Using GFN1-xTB in tblite, we look for the biaxial strain in the (001) plane that brings the mean nearest-neighbour distance of Si3GeSn2 (Imm2) to 2.5132 Å, within 0.0007 Å. We're limited here, because the only settings available for a run are 0, +0.5, +1 and +1.5 %.

Beginning at +0.5 %, the result is 2.5119 Å. The value so far is too low, and since stretching a crystal usually moves its atoms apart, the next setting to try is +1.5 %, which gives 2.5191 Å.

Now we know the target sits between +0.5 % and +1.5 %, so we try +1 %, which lies between them, and get 2.5154 Å. What we end up with is a target, 2.5132 Å, caught between +0.5 % and +1 %, two adjacent settings whose results both miss it by more than the tolerance. Of the two, +0.5 % comes closer, giving 2.5119 Å, and a linear estimate between them places the target at about +0.69 %.